The aim here is to find the share of P replaced by Sb that gives BP (zinc blende) a mean nearest-neighbour distance of 1.975 Å, within 0.020 Å. All runs use PBE, in Quantum ESPRESSO. The available runs are limited to 0, 25, 50, 75 and 100 %.

The search starts at 50 %. This gives 2.081 Å. This lies above the target. To find the direction, a second run is made at 25 %. The result is 2.029 Å.

The direction was right, but the step was too small. A run further on, at 0 %, gives 1.969 Å. The result is close enough to the target. The search took three runs. Between the runs, an interpolation gives 2.5 % as the setting for exactly 1.975 Å.